The search covers 10 films with (010) faces that contain silicon and seeks a density of states near the Fermi level of 0.352 states/eV per atom, within 0.030 states/eV per atom. The density of states near the Fermi level of each candidate is calculated separately with PBE in GPAW 26.7.0.

The following table reports the mean nearest-neighbour distance of each candidate from earlier calculations.

| candidate | crystal structure | film | mean nearest-neighbour distance (Å) |
|---|---|---|---|
| VWSi2Ge2(010) | Cmmm | 4.0 Å | 2.5491 |
| TiTaSiGe(010) | Cm | 3.6 Å | 2.5762 |
| Ta2WMoSi8(010) | Cmm2 | 12.0 Å | 2.5634 |
| Ba2Sc2AlSi2Ge(010) | – | 8 Å, Al at the surface | 2.7671 |
| PtSi(010) | Pnma | 7.3 Å | 2.3963 |
| CoCuSi2(010) | Pmc2_1 | 5.8 Å | 2.3356 |
| SiC(010) | Cm | 4.2 Å | 1.6834 |
| W3Si5Ge(010) | Fmm2 | 13.8 Å | 2.5576 |
| PdPtSi2(010) | P2_1/m | 7.1 Å | 2.4034 |
| ZnGa4PtSi4(010) | – | 12 Å, Si at the surface | 2.4667 |

Among films with (010) faces that contain silicon, a larger mean nearest-neighbour distance mostly goes with a higher density of states near the Fermi level, according to earlier results. The search makes use of this. First, W3Si5Ge(010) is calculated, giving a density of states near the Fermi level of 0.490 states/eV per atom. To bring the value down, the next candidate is ZnGa4PtSi4(010), with a smaller mean nearest-neighbour distance of 2.4667 Å. Its result is 0.386 states/eV per atom. A straight line through the last two results places the target at a mean nearest-neighbour distance of about 2.4370 Å. Of the remaining candidates, PdPtSi2(010) comes closest with 2.4034 Å, and it gives 0.365 states/eV per atom. This crystal matches the target 0.352 states/eV per atom, so the search stops here after three runs.